At what pressure does the minimum direct gap of MgZn5O6 (R3) come to 1.68 eV (within 0.01 eV)? To find out, we ran AM05+U calculations in VASP. All geometries were relaxed with PBE beforehand. Only a fixed set of settings is available for runs, namely 0, 2, 4 and 6 GPa.

At 6 GPa, the first calculation gives 1.80 eV. The first run already used the setting at one end of the range, and the result came out too high. That leaves only the settings on one side, so the next run uses 4 GPa, which gives 1.77 eV. That moved in the right direction, just not far enough. The next run is at 2 GPa, with a result of 1.73 eV. Drawing a straight line through the last two results puts the target near −0.5 GPa. We run the closest setting, 0 GPa, and get 1.68 eV. The target of 1.68 eV is met within the tolerance, and the search ends here.